The goal is an ionisation energy of 5.545 eV, within 0.100 eV, found among 14 films that contain magnesium. The ionisation energy of each candidate is calculated in turn with LDA in GPAW 26.7.0. The structures come from an earlier relaxation with r2SCAN. We have the band gap for all candidates from earlier calculations. They are listed here.

| candidate | crystal structure | film | band gap (eV) |
|---|---|---|---|
| MgScGa(110) | half-Heusler | 9.0 Å | 0.155 |
| MgZnTe2(11-20) | R3m | 8.8 Å | 1.986 |
| MgC2(001) | I4/mmm | 8.4 Å | 2.471 |
| MgSiO3(001) | C2/c | 9.8 Å | 3.111 |
| MgO(11-20) | wurtzite | 13.2 Å | 3.090 |
| MgBe2As2(11-20) | P-3m1 | 15.1 Å | 0.756 |
| MgPbTeSe(11-20) | R3m | 6.4 Å | 0.690 |
| MgZn2Te3(11-20) | P3m1 | 6.5 Å | 1.793 |
| MgGeO2(001) | Pnma | 5.0 Å | 2.904 |
| Mg2SeS(100) | Pmmn | 7.5 Å | 1.357 |
| MgCd2Te2Se(11-20) | P3m1 | 6.7 Å | 1.670 |
| MgZnO2(10-10) | R-3m | 5.2 Å | 0.604 |
| Mg5ZnO6(010) | Cmmm | 6.3 Å | 2.321 |
| Mg2Si(111) | antifluorite | 11.0 Å | 0.487 |

We can use a trend seen before in films that contain magnesium: a larger band gap mostly comes with a higher ionisation energy. It points to the next candidate.

First up is MgO(11-20), with an ionisation energy of 6.002 eV. Since the result is too high, we turn to MgC2(001), which has a smaller band gap (2.471 eV). It gives 7.030 eV. With MgC2(001) the result moved further from the target, so the band gap is only a rough guide. We continue. Since the result is too high, we turn to MgBe2As2(11-20), which has a smaller band gap (0.756 eV). It gives 4.756 eV. Drawing a straight line through the last two results, the target should lie near a band gap of 1.351 eV. The closest remaining candidate is Mg2SeS(100) (1.357 eV), which gave 5.494 eV. Found it after four runs. The search ends.